At which biaxial strain in the (001) plane does the strain normal to the plane of CuAu (P4/mmm) reach 1.4 %, within 0.2 %? Calculations with EAM in LAMMPS answer this. We can compute the crystal only at -1, -0.5, +0.5 and +1 %.

The search opens at +1 % with a result of −1.5 %. The value so far is too low. Since a crystal that is stretched in a plane usually gets thinner across it, the next run moves to −0.5 %, which gives 0.7 %. A linear estimate from the last two results points to about −0.98 %. We run the closest setting, −1 %, and get 1.5 %. That meets the target of 1.4 % within the tolerance, so no further runs are needed.

The following table collects each calculation from the text, in the sequence in which it ran.

```
strain (%),normal strain (%)
1,-1.5
-0.5,0.7
-1,1.5
```